**HfTiPb2O6 (Pmm2): finding the biaxial strain in the (001) plane that gives the wanted volume per atom**

This search looks for the biaxial strain in the (001) plane giving HfTiPb2O6 (Pmm2) a volume per atom of 14.386 Å³, with a tolerance of 0.020 Å³. Each run is a SevenNet-l3i5 calculation in SevenNet. Runs can only be done at -3, -2, -1 and 0 %. Nothing in between is available.

We begin at 0 %, which gives 13.941 Å³. Value too low on the first run, at the limit of the range. With only one side left to try, −2 % is the obvious next step. It returns 14.134 Å³. The change was in the right direction but too small, so −3 %, further along, is tried next. It gives 14.385 Å³. That is near enough to 14.386 Å³. Search finished after three runs.